Goal: find the uniaxial strain along z at which CsSnI3 (cubic perovskite) has a volume per atom of 46.62 Å³, within 0.07 Å³. We use PBEsol calculations in the unnamed code. Values are available at 0, +0.6, +1.2, +1.8, +2.4 and +3 %. Other settings have no entries.

The search begins at +1.8 %, with a result of 46.91 Å³.

Because stretching a crystal usually gives it more volume, a value that is too high calls for a move to +0.6 %. The run with +0.6 % gives 46.36 Å³.

A straight line through the last two runs reaches the target at about +1.17 %. The nearest available setting is +1.2 %. It gives 46.63 Å³.

This is close enough to 46.62 Å³. The search is complete.